The task: among 11 aluminium-doped crystals that contain selenium, find one with a maximum gap near the Fermi level of 1.031 eV, within 0.030 eV. Each candidate is calculated in turn with PBEsol in GPAW 26.7.0.

We start from earlier calculations. They give the following change in volume per atom for the candidates.

| candidate | crystal structure | defect | change in volume (%) |
|---|---|---|---|
| Zn2HgTe2Se | I-4m2 | Al-doped, cell of 30 atoms | -0.179 |
| In2HgSe4 | I-4 | Al-doped, cell of 35 atoms | -0.062 |
| Cd2SeS | P3m1 | Al-doped, cell of 36 atoms | -0.445 |
| Pb3SeS2 | P-3m1 | Al-doped, cell of 36 atoms | -2.029 |
| ZnCd3Se4 | P-43m | Al-doped, cell of 32 atoms | 1.284 |
| Zn3Cd3SeS5 | Cm | Al-doped, cell of 24 atoms | 1.832 |
| Zn6TeSeS4 | R3 | Al-doped, cell of 24 atoms | 1.500 |
| ZnSe | P6_3mc | Al-doped, cell of 36 atoms | 1.249 |
| ZnHgSiSe4 | I-4 | Al-doped, cell of 35 atoms | 0.435 |
| ZnCu2GeSe4 | I-4 | Al-doped, cell of 32 atoms | 1.006 |
| Cd4Hg2SeS5 | P3m1 | Al-doped, cell of 36 atoms | -0.508 |

Among aluminium-doped crystals that contain selenium, a larger change in volume per atom mostly goes with a larger maximum gap near the Fermi level. Earlier results show this. We use it to pick the next candidate. For Al-doped Zn6TeSeS4, the first candidate, the calculation gives 1.286 eV. That is too high. So a crystal with a smaller change in volume per atom comes next: Al-doped ZnHgSiSe4, whose change in volume per atom is 0.435 %. It gives 1.039 eV. That is close enough to 1.031 eV. The search ends after two runs.